Calculations with LAK in VASP are used to establish the thickness of a film with (111) faces that gives Na2S (antifluorite) a band gap of 3.01 eV, to within 0.01 eV. The geometries used here had been relaxed with r2SCAN. Runs are limited to the following settings: 3.8, 7.5, 11.3 and 15.1 Å.

At 3.8 Å, a value of 2.74 eV is obtained. The first run was made at an extreme of the available settings, and the value obtained was too low. Only the settings on one side therefore remain, and 11.3 Å is taken next. It gives 3.01 eV. The result agrees with the target, 3.01 eV, to within the tolerance. The search is therefore stopped.